# Searching crystals of space group P-6 for a chosen density

We search among 12 crystals of space group P-6 for one with a density of 5.60 g/cm³ within 0.20 g/cm³, computing one candidate after the other with PET-OMat-S in UPET 0.3.1. Each candidate comes with a known mean atomic mass, listed below.

```
candidate,mean atomic mass (u)
Zr6FeTeS,84.76
Mg5Co9Sb7,71.63
Ti3CrMo2N6,39.29
CdW6PbSe6,135.46
Ca3Hg3As2P,100.31
Ge3Sn3N8,49.01
Ca3Ag3Sb2P,79.82
Mg5Co9As7,56.02
Sr3Hg3As2P,116.16
TaVCN,64.48
TaAlN2,58.99
Mg3Hg3As2P,95.06
```

Earlier results for crystals of space group P-6 show that those with a higher mean atomic mass mostly have a higher density. We use this to guide the choice.

A first calculation for Ca3Hg3As2P yields 6.91 g/cm³. The result exceeds the target. Next comes Ca3Ag3Sb2P, whose mean atomic mass is lower at 79.82 u, and it yields 5.63 g/cm³. With this the target 5.60 g/cm³ is reached, and this crystal is our answer. The search uses two runs.